A formation energy of −2.85 eV/atom, within 0.10 eV/atom, is sought among 10 crystals that contain titanium. Candidates are calculated one after another with PBEsol in GPAW 26.7.0.

Earlier calculations provide the mean nearest-neighbour distance of all candidates. They are collected in the table below.

| candidate | structure | mean nearest-neighbour distance (Å) |
|---|---|---|
| Ti2WMoSe2S2 | P3m1 | 2.458 |
| Ti2CuRu | P4/mmm | 2.632 |
| BaCaTi2O6 | Imm2 | 2.023 |
| HfTi2GeO8 | Pmm2 | 1.939 |
| TiNbO4 | I-4m2 | 1.986 |
| ZrTiMn2O6 | R3 | 2.006 |
| TiMnCo2 | Heusler | 2.495 |
| Ti6SiGe2 | P-62m | 2.579 |
| CsLaTi2S6 | P-6m2 | 2.581 |
| Ti2AlCu | P4/mmm | 2.715 |

Earlier results for crystals that contain titanium suggest a rule. A larger mean nearest-neighbour distance mostly comes with a higher formation energy. Candidates were chosen with this in mind.

The search starts with Ti2CuRu. The result is −0.39 eV/atom. The result is too high. The next crystal, ZrTiMn2O6, has a smaller mean nearest-neighbour distance of 2.006 Å. It yields −2.46 eV/atom. This is too high. A crystal with a smaller mean nearest-neighbour distance is next. This is HfTi2GeO8, with a mean nearest-neighbour distance of 1.939 Å. It gives −2.82 eV/atom. This crystal is the one sought. The search needed three runs in total.